### Finding a chosen change in volume per atom among bismuth-doped crystals

Here the question is which of 15 bismuth-doped crystals gives a change in volume per atom of -0.56 %. A deviation of 0.10 % is allowed. The change in volume per atom is calculated candidate by candidate, using r2SCAN+rVV10 in the unnamed plane-wave code. We start from known values. Earlier calculations give the distance to the site's neighbours of all candidates, listed here.

\begin{tabular}{lrrr}
\hline
candidate & crystal structure & defect & mean distance to neighbours (Å) \\
\hline
PbTe & rock salt & Bi-doped, cell of 32 atoms & 3.2119 \\
SrSc2O4 & Cmcm & Bi-doped, cell of 42 atoms & 2.3329 \\
MnAl2O4 & spinel & Bi-doped, cell of 56 atoms & 2.1979 \\
GeSe2 & I-42d & Bi-doped, cell of 48 atoms & 2.7176 \\
SnPb3Te3Se & P4/mmm & Bi-doped, cell of 32 atoms & 3.1402 \\
Zn3Al2Se6 & R3 & Bi-doped, cell of 44 atoms & 2.6454 \\
Hf2Te3Se & P3m1 & Bi-doped, cell of 24 atoms & 3.1636 \\
TaNO & C2/m & Bi-doped, cell of 48 atoms & 2.1862 \\
In4CuAg3Te8 & P-4 & Bi-doped, cell of 32 atoms & 2.7951 \\
SrSnB2O6 & R-3 & Bi-doped, cell of 40 atoms & 2.2141 \\
Sb2TeSe2 & R3m & Bi-doped, cell of 35 atoms & 2.9564 \\
ZnGa2O4 & spinel & Bi-doped, cell of 28 atoms & 2.1951 \\
Ga2Se3 & I4\_1md & Bi-doped, cell of 40 atoms & 2.7089 \\
ZnAg2I4 & Pmn2\_1 & Bi-doped, cell of 28 atoms & 3.1479 \\
ScInTe3 & Cmc2\_1 & Bi-doped, cell of 30 atoms & 2.9212 \\
\hline
\end{tabular}

For bismuth-doped crystals, earlier results link two properties. When the distance to the site's neighbours is larger, the change in volume per atom is mostly smaller. The search follows this trend.

Bi-doped ZnGa2O4 is calculated first. The result is 6.70 %.

The value is too high. The next crystal, Bi-doped PbTe, has a larger distance to the site's neighbours: 3.2119 Å. It gives -0.53 %.

The value lies within the tolerance. The crystal we wanted has been found.